To find which of 11 crystals of space group P3m1 that contain carbon reaches a formation energy of 0.735 eV/atom (within 0.060 eV/atom), candidates were run one by one with PBE in GPAW 26.7.0.

From earlier calculations, the volume per atom of each candidate is:

```json
[
  {"candidate": "TiSiSnC", "volume per atom (Å³)": 18.21},
  {"candidate": "NbGeSnC", "volume per atom (Å³)": 18.82},
  {"candidate": "HfTa3C2N2", "volume per atom (Å³)": 11.72},
  {"candidate": "GeSn3C2", "volume per atom (Å³)": 20.31},
  {"candidate": "TiWC", "volume per atom (Å³)": 12.63},
  {"candidate": "TaSi4C5", "volume per atom (Å³)": 11.36},
  {"candidate": "Si3C5", "volume per atom (Å³)": 9.50},
  {"candidate": "VMnAlC", "volume per atom (Å³)": 11.59},
  {"candidate": "MoGeSnC", "volume per atom (Å³)": 18.68},
  {"candidate": "TiNbC", "volume per atom (Å³)": 13.57},
  {"candidate": "Nb2MoCN2", "volume per atom (Å³)": 10.75}
]
```

For crystals of space group P3m1 that contain carbon, earlier results link a larger volume per atom to a higher formation energy in most cases. The choice of candidates follows that trend.

1. First up is TaSi4C5, at -0.073 eV/atom.
2. That is too low, so a crystal with a larger volume per atom is next: MoGeSnC, with a volume per atom of 18.68 Å³. It gives 0.748 eV/atom.

The crystal meets the requirement, so no further candidates are checked. Total: two runs.